The question is which of 12 point defects in crystals that contain nitrogen has a defect formation energy of 2.2 eV, within 0.2 eV. The defect formation energy is calculated for one candidate at a time with PET-OMat-S in UPET 0.3.1. Values of the outward shift of the neighbours from earlier calculations are available for all candidates and are collected below.

| candidate | crystal structure | defect | mean outward shift of neighbours (Å) |
|---|---|---|---|
| YSc3In2N6 | Pmm2 | N vacancy (site 5 of 6), cell of 23 atoms | −0.006 |
| ScIn2N3 | Cmc2_1 | In vacancy (site 1 of 2), cell of 23 atoms | 0.199 |
| ZrHf5TiN7 | R3m | N vacancy (site 5 of 7), cell of 41 atoms | 0.034 |
| BaSi6N8O | Imm2 | Si vacancy (next to 3 N and 1 O), cell of 31 atoms | 0.138 |
| Hf2Ti2NbN5 | Imm2 | N vacancy (site 5 of 5), cell of 49 atoms | 0.010 |
| Sc3In2N5 | C2/m | In-on-Sc antisite (site 2 of 2), cell of 30 atoms | 0.047 |
| ZrHf3C2N2 | I4/mmm | Hf vacancy (next to 2 C and 4 N), cell of 31 atoms | 0.102 |
| GaBN2 | P3m1 | N vacancy (next to 3 B and 1 Ga), cell of 35 atoms | 0.169 |
| Al5BP2N4 | P3m1 | Al-on-P antisite (3-fold site), cell of 36 atoms | 0.122 |
| TiVCN | P4/mmm | N-on-C antisite, cell of 32 atoms | 0.061 |
| AlGaIn2N4 | Pm | N vacancy (next to 1 Ga and 3 In), cell of 31 atoms | −0.069 |
| Nb3MoN4 | P-6m2 | N vacancy (next to 3 Mo and 3 Nb), cell of 31 atoms | −0.035 |

Earlier results for point defects in crystals that contain nitrogen show that those with a larger outward shift of the neighbours mostly have a higher defect formation energy. This guides the choice of candidates. The first crystal taken up is the N vacancy in AlGaIn2N4, and its defect formation energy is found to be 1.1 eV. The result lies below the target. Moving to a larger outward shift of the neighbours, the next candidate is the N vacancy in Nb3MoN4 (−0.035 Å), which gives 0.8 eV. With the N vacancy in Nb3MoN4, the search moved away from the target rather than toward it, in contradiction to the rule of thumb. Evidently more than the outward shift of the neighbours is involved. The search is carried on from here. To bring the result up, a candidate with a larger outward shift of the neighbours is needed. The next calculation is for the N vacancy in YSc3In2N6, with an outward shift of the neighbours of −0.006 Å, and gives 2.1 eV. The crystal thus meets the target of 2.2 eV, and the search concludes.